Among 9 crystals that contain arsenic, one with a longitudinal speed of sound of 9.145 km/s, within 0.100 km/s, is sought. Calculations use PET-MAD-S 1.6+D3(BJ) in UPET, for one candidate at a time. The table below gives the known mean atomic mass of each candidate.

```
candidate    structure  mean atomic mass (u)
In6As5P           P3m1                    91
Al5AsN4            I-4                    27
Al2B3As2P3          Cm                    33
SrSiAs2          I-42d                    66
GaAsS4             I-4                    45
Al4In3As2P5         Cm                    54
Ga3SbAsP          Imm2                    73
Al4SbAsP2         Pmm2                    46
In4SbAs2P           Cm                    95
```

The choice follows a trend seen in earlier results for crystals that contain arsenic. Those with a higher mean atomic mass mostly have a lower longitudinal speed of sound.

For SrSiAs2, the first candidate, the longitudinal speed of sound is 4.272 km/s. Since the result is too low, Al5AsN4 comes next. Its mean atomic mass of 27 u is lower. The calculation gives 9.174 km/s. The crystal matches the target within the tolerance. The search ends.